We want to find the strain along [110] under uniaxial stress at which CdTe (zinc blende) has a transverse strain of 0.27 %, to within 0.05 %, using r2SCAN in the unnamed code. Because runs can only be done at -1.6, -0.8, +0.8 and +1.6 %, the question has to be settled at one of these settings.

At +0.8 %, the first calculation yields -0.27 %. Our current value is too low. Physics points the way here: a crystal that is stretched in one direction usually shrinks across it. Following that, we moved to -0.8 % and obtained 0.27 %. At -0.8 % we obtain 0.27 %, close enough to 0.27 %, and the search stops after two runs.